## Searching crystals of space group Cmcm for a given maximum zone-centre phonon frequency without LO shift

Out of 12 crystals of space group Cmcm, which one has a maximum zone-centre phonon frequency without LO shift of 277.02 cm⁻¹, within 20.00 cm⁻¹? We calculate maximum zone-centre phonon frequency without LO shift one candidate at a time with HSE06 in the unnamed code. For each candidate, the mean nearest-neighbour distance is already known from earlier calculations, as shown in the table.

\begin{tabular}{lr}
\hline
candidate & mean nearest-neighbour distance (Å) \\
\hline
MgSiO3 & 1.839 \\
Ti2V & 2.623 \\
ZrV2C & 2.265 \\
Ti3Ru & 2.618 \\
MoSi2 & 2.565 \\
ZrSn2 & 2.965 \\
ZrGa2 & 2.751 \\
VB & 1.998 \\
ZrPb2 & 3.080 \\
MoB & 2.074 \\
NbSi2 & 2.514 \\
ZrGe2 & 2.676 \\
\hline
\end{tabular}

Here's a helpful pattern: among crystals of space group Cmcm, the mean nearest-neighbour distance and the maximum zone-centre phonon frequency without LO shift tend to move in opposite directions. A larger mean nearest-neighbour distance mostly means a lower maximum zone-centre phonon frequency without LO shift.

We start with VB, and its maximum zone-centre phonon frequency without LO shift comes out at 789.71 cm⁻¹.

The value being too high, the search turns to ZrGa2, which has a larger mean nearest-neighbour distance (2.751 Å). Its calculated value is 252.90 cm⁻¹.

A straight line through the last two results puts the target at a mean nearest-neighbour distance of about 2.717 Å. The closest remaining candidate is ZrGe2, at 2.676 Å, and it gives 259.41 cm⁻¹.

So this is the crystal we were looking for.